## Search for a target density among crystals of space group P4/nmm that contain germanium

Among 14 crystals of space group P4/nmm that contain germanium, a crystal with a density within 0.2 g/cm³ of 11.2 g/cm³ is sought. Each candidate is calculated in turn with PET-OMat-S, using UPET. The known mean atomic mass of the candidates is as follows.

```
candidate   mean atomic mass (u)
NbNiGe2                       74
TiVGe                         57
ZrNiGe2                       74
VSiGe                         51
ZrTiGe                        71
GeTe                         100
LiAlGe                        36
NaZnGe                        54
CaNiGeH                       43
NiPd2IrGe2                   102
MnGaGe                        66
YTiGe                         70
TiGe                          60
ScAuGe                       105
```

Since earlier results for crystals of space group P4/nmm that contain germanium mostly pair a higher mean atomic mass with a higher density, the candidates are chosen accordingly.

1. We start with NaZnGe, which gives 4.2 g/cm³.
2. This is too low, so a crystal with a higher mean atomic mass is next: NiPd2IrGe2, with a mean atomic mass of 102 u. It gives 11.2 g/cm³.

This result lies within the tolerance, so this crystal is the one looked for.